Which of 13 crystals that contain zinc has a shear modulus of 58.56 GPa, within 3.00 GPa? Calculations with MACE-MPA-0 in MACE 0.3.16, one candidate at a time, can find out. Each candidate's formation energy has been calculated before, and the values are listed below.

```
candidate,structure,formation energy (eV/atom)
Mg4ZnO5,I4/m,-2.5598
ZnCd2HgTe4,Pm,-0.4090
Zn6Cd6Te2SeS9,P31m,-0.6466
ZnCd2CuO4,P3m1,-1.0311
Zn6GeO7,C2/m,-1.3079
ZnSn4Te5,I4/mmm,-0.2656
Mg2ZnBeTe4,R3m,-0.6177
ZnCdGePbO6,R3,-1.3603
Zn3CdHg2S6,Cm,-0.5270
ZnCd3O4,P-43m,-1.2331
Zn2SnO4,Pbam,-1.6420
Ta2ZnO6,P4_2/mnm,-2.7082
Mg4ZnCdAs4,Pm,-0.4442
```

Previous results offer a hint for crystals that contain zinc: where the formation energy is higher, the shear modulus is mostly lower.

1. To begin, Zn6GeO7 is calculated. Its shear modulus is 52.37 GPa.
2. To bring the value up, a crystal with a lower formation energy is chosen: ZnCdGePbO6, at -1.3603 eV/atom. It gives 38.91 GPa.
3. The result for ZnCdGePbO6 moved away from the target, against the rule of thumb, so formation energy is not all that counts. The search goes on. Since the value is below the target, Zn2SnO4 follows, its formation energy of -1.6420 eV/atom being lower. It returns 57.01 GPa.

This crystal fits, and the search ends here.